Step by step: reaching a chosen strain normal to the plane in VCoO4 (Cmmm) by changing the biaxial strain in the (100) plane

Our question is simple to state: what biaxial strain in the (100) plane brings the strain normal to the plane of VCoO4 (Cmmm) to 0.721 %, to within 0.070 %? Calculations with PET-MAD-S 1.6 in UPET 0.3.1 will tell us. Runs are available at -2, -1, +1 and +2 % and at no other settings.

To begin, we try −1 %. The result is 0.335 %.

The result is too low, and a crystal that is stretched in a plane usually gets thinner across it. Following that, we choose −2 % for the next run and obtain 0.698 %. This lies within the tolerance, so we are done.